We determine the strain along [0001] under uniaxial stress at which the minimum direct gap of InP (wurtzite) reaches 0.293 eV within 0.020 eV, using PBEsol calculations in GPAW. Within this study, simulations are restricted to 0, +1.5, +3 and +4.5 %.

Initially, at +1.5 %, the value is 0.544 eV. This is too high, and one run does not indicate the direction, so a second run at +4.5 % follows. It gives 0.281 eV. The result agrees with the target of 0.293 eV within the tolerance, and the search is complete. By interpolation, a value of exactly 0.293 eV lies at about +4.36 %.